The aim is to identify, among 9 crystals of space group Immm that contain boron, a crystal whose density is 6.12 g/cm³ within 0.10 g/cm³. Candidates are calculated sequentially with PBEsol, using GPAW. The table below gives the known mean atomic mass of every candidate.

| candidate | mean atomic mass (u) |
|---|---|
| HfNbB4 | 52.4 |
| CrB4 | 19.0 |
| V3B4 | 28.0 |
| CoW2B2 | 89.6 |
| Fe2MoB4 | 35.8 |
| CrMoB4 | 31.9 |
| ScHfB4 | 44.4 |
| GaBSbAs | 69.3 |
| Cr3B4 | 28.5 |

For crystals of space group Immm that contain boron, earlier results indicate that the density is mostly higher where the mean atomic mass is higher. This trend is used to select the next candidate.

1. The first calculation, for CrMoB4, gives 6.49 g/cm³.
2. This is above the target, so a crystal with a lower mean atomic mass is taken next: Cr3B4, with a mean atomic mass of 28.5 u. It gives 6.06 g/cm³.

This lies within the tolerance, which identifies this crystal as the one sought.